The aim of this experiment is to find the biaxial strain in the (001) plane at which HfO2 (Pca2_1) has an in-plane stress of -4.276 GPa, with a tolerance of 0.900 GPa. The runs use PBE in VASP 6.6.1. The possible settings for a run are limited to -2, -1, +1 and +2 %, so the answer has to be found among these values.

We begin at -2 %, which yields -9.753 GPa.
The value so far is too low. Since more stretching needs more tensile stress, the next run moves to -1 %, which gives -4.641 GPa.
The deviation from the target is now within the tolerance. The search therefore ends after two runs.